Among 8 crystals that contain cadmium, we look for a minimum direct gap of 1.59 eV, to within 0.06 eV, running optPBE-vdW in VASP 6.6.1 for one candidate after another. Listed below: the known mean atomic mass of all candidates.

```
candidate	mean atomic mass (u)
CdCN2 (R-3m)	38.11
MgCdSe2 (R3m)	73.66
HfCdO3 (I4/mcm)	67.78
CdTiO3 (I4/mcm)	41.65
ZnCd2C3N6 (C2/m)	34.19
ZnCdTe2 (P3m1)	108.25
Mg2ZnCdO4 (P3m1)	36.30
CdGeO3 (R-3)	46.61
```

Among crystals that contain cadmium, earlier results show that a higher mean atomic mass mostly goes with a smaller minimum direct gap, and the choice follows this. The first candidate is ZnCdTe2, and its minimum direct gap comes out as 0.52 eV. Since the result falls short of the target, HfCdO3 follows, with a lower mean atomic mass of 67.78 u, and yields 1.20 eV. Linear estimate: a mean atomic mass near 44.57 u. The closest remaining candidate is CdGeO3 at 46.61 u, which yields 1.57 eV. Target reached: CdGeO3 gives 1.57 eV, close enough to 1.59 eV, after three runs in all.